# Adjusting share of Zn replaced by Mg to reach a target band gap in Zn2CdO3 (Cm)

Target for this series: a band gap of 0.54 eV for Zn2CdO3 (Cm), within 0.06 eV, by adjusting the share of Zn replaced by Mg. Calculations are done with PBE in VASP 6.6.1. Calculations could be carried out only at the following settings: 0, 25, 50, 75 and 100 %.

At 0 %, the result was 0.25 eV. Because the first run was made at the extreme setting and its result was too low, the search can proceed in one direction only. The run at 50 % followed and gave 0.98 eV. A linear estimate from the last two results places the target near 20 %. The run at 25 %, the closest setting available, gave 0.58 eV. This result falls within the accepted tolerance around the target of 0.54 eV. No further setting was tested.

The following table lists the runs in the order of their execution.

| share replaced (%) | band gap (eV) |
|---|---|
| 0 | 0.25 |
| 50 | 0.98 |
| 25 | 0.58 |